For NiAs2 (Pnnm), the thickness of a film with (001) faces is sought at which the mean nearest-neighbour distance equals 2.2637 Å within 0.0007 Å. The search uses PBEsol as implemented in VASP 6.6.1. The available runs are restricted to 3.6, 5.4, 7.1 and 8.9 Å.

Starting at 7.1 Å yields 2.2651 Å. That is too high, but which way to go is not yet known from one run. A trial at 3.6 Å gives 2.2447 Å.

Since the target falls between the values at 3.6 Å and 7.1 Å, a run at 5.4 Å, which sits between them, comes next. This gives 2.2633 Å. The target is reached to within tolerance, and the search ends.